# How the biaxial strain in the (0001) plane was adjusted to set the in-plane stress of Zn3CdO4 (P3m1)

In this example we wanted to know at which biaxial strain in the (0001) plane the in-plane stress of Zn3CdO4 (P3m1) reached 2.574 GPa, within 0.300 GPa. We answered this with MACE-MPA-0 calculations in MACE 0.3.16. We restricted ourselves to -1.5, -0.75, +0.75 and +1.5 %, because no calculations could be carried out at any other setting.

The first run, at −1.5 %, gave −2.598 GPa. At this point the value was too low. We knew that more stretching needs more tensile stress, so we chose −0.75 % as the next setting, on the side that this pointed to. It gave −1.266 GPa.

We drew a straight line through the last two results. It crossed the target at about +1.41 %, so we ran the nearest available setting, +1.5 %, and got 2.405 GPa. The value lay within the tolerance, and the search was complete after three runs.